Let's find which of 8 crystals that contain cobalt reaches a density of 7.586 g/cm³, within 0.200 g/cm³. The density of each candidate comes from MACE-MPA-0 in MACE, one at a time. Here's the mean atomic mass of each candidate, known before we start.

| candidate | structure | mean atomic mass (u) |
|---|---|---|
| Co2NiSi6 | I4/mmm | 38 |
| Ti3Co3SiGe2 | P-62c | 55 |
| CoNi3Si8 | P4/mmm | 38 |
| MnCoNi5Os | Pmm2 | 75 |
| Co2RuSi6 | P-3m1 | 43 |
| CoNiSiS4 | Cm | 39 |
| YHfFe2Co2 | Imm2 | 83 |
| Co3RuSi2Ge2 | Cm | 60 |

We can lean on what is known for crystals that contain cobalt. There, those with a higher mean atomic mass have mostly shown a higher density, and this guides the choice.

The first candidate is Co2NiSi6, which gives 4.867 g/cm³.

We're under the target, so the next candidate should have a higher mean atomic mass. Ti3Co3SiGe2 has 55 u, and it comes out at 6.729 g/cm³.

If we draw a straight line through the last two points, the target sits at a mean atomic mass near 63 u. The closest remaining candidate is Co3RuSi2Ge2, at 60 u, which gives 7.521 g/cm³.

So this crystal is the match, and the search ends after three runs.